For Si5Ge (P3m1), the question was which strain along [11-20] under uniaxial stress would bring the transverse strain to -0.263 %, within 0.050 %. Runs with LDA in GPAW were made to settle it. Runs could be carried out only at -2.4, -1.2, +1.2 and +2.4 %, so the search was restricted to these settings.

Starting at -1.2 %, we found 0.235 %.

Given a value that was too high, and given that a crystal that is stretched in one direction usually shrinks across it, the search moved to +1.2 %. The calculation returned -0.237 %. This was within the tolerance of the target, and the search ended after two runs.